The search covers 8 crystals that contain tantalum for a volume per atom of 11.4 Å³ ± 0.3 Å³. Each candidate is calculated separately with r2SCAN-L in VASP 6.6.1. Mean atomic mass is already known for each candidate:

| candidate | structure | mean atomic mass (u) |
|---|---|---|
| Ta2VMo3 | P4/mmm | 116.78 |
| TaNbN | P4/nmm | 95.95 |
| Ta3Pt | Pm-3n | 184.48 |
| TaMoCN | Pmm2 | 75.73 |
| TaC | rock salt | 96.48 |
| Ta3Pd | Pm-3n | 162.32 |
| Ta2WMoN4 | P3m1 | 87.21 |
| TaNb3C4 | Pm-3m | 63.46 |

For crystals that contain tantalum, earlier results link a higher mean atomic mass to a larger volume per atom in most cases. This trend guides which candidate comes next. The first candidate is TaMoCN, with a volume per atom of 10.7 Å³. To raise the value, Ta2WMoN4 (mean atomic mass 87.21 u, so higher) is tried: 10.6 Å³. The rule of thumb fails for Ta2WMoN4: its result is further from the target. Factors besides mean atomic mass play a part. TaC follows, chosen for its higher mean atomic mass of 96.48 u. Result: 11.2 Å³. That meets the target within the tolerance. This crystal is the one sought, and the search ends here.